For InAlN2 (P3m1), we search for the biaxial strain in the (0001) plane that gives a mean nearest-neighbour distance of 1.9805 Å within 0.0007 Å. The calculations use PET-OMAD-S in UPET. Only the settings -3, -2, -1 and 0 % are open to calculation.

We start at -2 % and obtain 1.9716 Å. The value so far is too low. Since stretching a crystal usually moves its atoms apart, the next run moves to -1 %, which gives 1.9759 Å. A linear estimate from the last two runs places the target near +0.1 %. We run at 0 %, the closest setting available, and obtain 1.9802 Å. This is close enough to the target of 1.9805 Å, which ends the search after three runs.